### Finding a crystal with a chosen ionisation energy among films with (11-20) faces

Which of 15 films with (11-20) faces has an ionisation energy of 6.10 eV, within 0.10 eV? We calculate the ionisation energy with WC in SIESTA, one candidate at a time. Earlier calculations give us a starting point: the band gap of each candidate, shown in the table below.

<table>
<tr><th>candidate</th><th>crystal structure</th><th>film</th><th>band gap (eV)</th></tr>
<tr><td>CdZnS2(11-20)</td><td>P3m1</td><td>7.9 Å</td><td>2.4</td></tr>
<tr><td>Li2ZnCdP2(11-20)</td><td>R3m</td><td>6.3 Å</td><td>0.8</td></tr>
<tr><td>Si7C(11-20)</td><td>P3m1</td><td>9.1 Å</td><td>0.4</td></tr>
<tr><td>MgGeSb2(11-20)</td><td>P3m1</td><td>4.4 Å</td><td>0.8</td></tr>
<tr><td>InBP2(11-20)</td><td>R3m</td><td>3.7 Å</td><td>1.3</td></tr>
<tr><td>CaHgI2F2(11-20)</td><td>R-3m</td><td>5.9 Å</td><td>2.0</td></tr>
<tr><td>LuF3(11-20)</td><td>P-3m1</td><td>5.8 Å</td><td>6.5</td></tr>
<tr><td>CsBiBrF5(11-20)</td><td>–</td><td>8 Å, Br at the surface</td><td>1.3</td></tr>
<tr><td>K4NaCl5(11-20)</td><td>R-3m</td><td>4.4 Å</td><td>5.2</td></tr>
<tr><td>SnPbSeS(11-20)</td><td>R3m</td><td>8.4 Å</td><td>1.0</td></tr>
<tr><td>Zn2TeS(11-20)</td><td>R3m</td><td>8.1 Å</td><td>2.0</td></tr>
<tr><td>BaAgAs(11-20)</td><td>P6_3/mmc</td><td>9.1 Å</td><td>0.6</td></tr>
<tr><td>In2PN(11-20)</td><td>P3m1</td><td>7.8 Å</td><td>0.7</td></tr>
<tr><td>GaInAsP(11-20)</td><td>R3m</td><td>8.1 Å</td><td>1.2</td></tr>
<tr><td>In2SbAs(11-20)</td><td>R3m</td><td>4.5 Å</td><td>1.4</td></tr>
</table>

Earlier results for films with (11-20) faces show that those with a larger band gap mostly have a higher ionisation energy as well. We use this to guide the choice among the candidates.

1. The first candidate is InBP2(11-20), and its ionisation energy comes out at 5.42 eV.
2. The value lies below the target, so we turn to CaHgI2F2(11-20), whose band gap of 2.0 eV is larger. It comes out at 5.72 eV.
3. A linear estimate from the last two results suggests a band gap of roughly 2.9 eV. CdZnS2(11-20), with 2.4 eV, is the nearest candidate left, and its result is 6.12 eV.

That makes this crystal the one we wanted, and the search is done.